Out of 12 crystals that contain niobium, we want the one with a phonon-limited resistivity at 300 K of 49.8 μΩ cm, within 1.0 μΩ cm. Candidates are calculated in turn with PBEsol, using the unnamed code.

The table shows the Drude plasma energy of every candidate, taken from earlier calculations.

```
candidate	structure	Drude plasma energy (eV)
NbRe	Cmme	6.83
NbVC2	P-6m2	5.42
NbW2	P-3m1	7.79
Nb2P3	P-6m2	3.06
NbW2CN2	P3m1	4.34
Nb3CN	R3m	5.23
NbCo2Rh	P4/mmm	4.84
Nb3W	P4/mmm	8.31
TaNb2CN2	P3m1	3.85
Ta2Nb2CN	P3m1	4.98
TiNbCN	R3m	6.53
NbC	rock salt	7.57
```

For crystals that contain niobium, earlier results point to a pattern: when the Drude plasma energy is higher, the phonon-limited resistivity at 300 K is mostly lower. We choose candidates with that in mind.

For Nb3CN, the first candidate, the phonon-limited resistivity at 300 K is 38.5 μΩ cm. Since that is too low, we choose NbW2CN2, with a lower Drude plasma energy of 4.34 eV, and obtain 25.1 μΩ cm. NbW2CN2 broke the pattern and moved away from the target. Drude plasma energy is only a guide, and we continue the search. Since that is too low, we choose Nb2P3, with a lower Drude plasma energy of 3.06 eV, and obtain 49.3 μΩ cm. The search stops with this crystal, since it is the one we were looking for.